**Screening crystals that contain silicon for a prescribed maximum zone-centre phonon frequency without LO shift**

The aim is to find, among 11 crystals that contain silicon, a crystal whose maximum zone-centre phonon frequency without LO shift equals 277 cm⁻¹ to within 20 cm⁻¹. Candidates are evaluated successively by PET-OMat-S calculations with UPET.

The mean atomic mass of each candidate, already known, is listed below.

```
candidate       structure  mean atomic mass (u)
Au3Si               Fm-3m                 154.7
EuSiN2               P3m1                  52.0
Si4PbC5              P3m1                  38.0
PdIrSi2            Pmc2_1                  88.7
Fe7Si4              P-6m2                  45.8
SiGeS4                I-4                  38.2
IrMoSi       half-Heusler                 105.4
MnAl2ReSi2          P-4m2                  58.5
NaLaSi4              Pmmm                  45.7
Si3P4                P31c                  29.7
Hf2PdPtSiGe          Pmm2                 126.5
```

The choice of the next candidate is informed by earlier results for crystals that contain silicon, in which the maximum zone-centre phonon frequency without LO shift tends to be lower where the mean atomic mass is higher.

The search starts with EuSiN2, which gives 979 cm⁻¹. The value lies above the target. The next candidate, Au3Si, has a higher mean atomic mass of 154.7 u and gives 117 cm⁻¹. Drawing a straight line through the last two points, the target corresponds to a mean atomic mass near 135.6 u. Of those left, Hf2PdPtSiGe is closest at 126.5 u, and its result is 277 cm⁻¹. Its result meets the target of 277 cm⁻¹, so this is the crystal that was looked for.